Screening crystals of space group Pm that contain oxygen for a chosen value of the Young's modulus

This section seeks, among 13 crystals of space group Pm that contain oxygen, one whose Young's modulus is 278 GPa within 10 GPa. Each candidate is calculated in turn with SevenNet-l3i5+D3(BJ) in SevenNet 0.13.0.

Earlier calculations give the formation energy of each candidate, as listed below.

| candidate | formation energy (eV/atom) |
|---|---|
| Mg4ZnCdO6 | -2.260 |
| LaLu2YO6 | -3.607 |
| MgZn2CdO4 | -1.632 |
| Ag2C2SN2O | 0.008 |
| Li2C2SN2O | -0.732 |
| GdY3Sc4O12 | -3.627 |
| Gd3YSc4O12 | -3.619 |
| Si2GeSnO8 | -2.136 |
| ZrHfSiGeO8 | -2.736 |
| BaSrTe2O6 | -2.021 |
| ZnSn5O6 | -1.301 |
| Lu3YO6 | -3.681 |
| La3YO6 | -3.525 |

The choice of the next candidate draws on earlier results for crystals of space group Pm that contain oxygen: there, a higher formation energy mostly accompanies a lower Young's modulus.

1. With Mg4ZnCdO6 as the first candidate, the result is 209 GPa.
2. Too low a result points to a lower formation energy, and ZrHfSiGeO8, at -2.736 eV/atom, is calculated next, yielding 279 GPa.

Here the tolerance is met, and this crystal is the one that was looked for.